At which biaxial strain in the (0001) plane does the density of SiC (R3m) reach 3.215 g/cm³, within 0.010 g/cm³? We answer this with calculations using PBEsol in VASP. Only the following settings can be used in a run: -1.2, 0, +1.2 and +2.4 %.

Run 1 is at -1.2 % and gives 3.286 g/cm³. The next run uses +1.2 % and gives 3.148 g/cm³. This choice follows from two facts: the value so far is too high, and stretching a crystal usually lowers its density. A linear estimate from the last two runs puts the target near 0.0 %. We use the closest available setting, 0 %. It gives 3.216 g/cm³. The value is close enough to the target of 3.215 g/cm³, so no further run is needed.

The following table summarizes every run above, listed in the sequence in which it was done.

| strain (%) | density (g/cm³) |
|---|---|
| -1.2 | 3.286 |
| 1.2 | 3.148 |
| 0 | 3.216 |